Finding the strain along [11-20] under uniaxial stress that gives AlGa2AsN2 (P3m1) a target density

We want to find the strain along [11-20] under uniaxial stress at which AlGa2AsN2 (P3m1) has a density of 5.139 g/cm³, to within 0.006 g/cm³, using MACE-MPA-0 in MACE. The calculations can only be carried out at 0, +1.2, +2.4 and +3.6 %, so the answer has to come from among these settings.

A first run at 0 % comes out at 5.182 g/cm³. Our current value is too high. Physics points the way here: stretching a crystal usually lowers its density. Following that, we moved to +1.2 % and obtained 5.153 g/cm³.

That moved in the right direction without reaching the target, so we continue to +2.4 % and get 5.124 g/cm³. Between the neighbouring settings +1.2 % and +2.4 % the result passes the target of 5.139 g/cm³, yet neither of them lands within the tolerance. The closest we can get is +1.2 %, which gives 5.153 g/cm³. A linear estimate between the two places the target at about +1.8 %.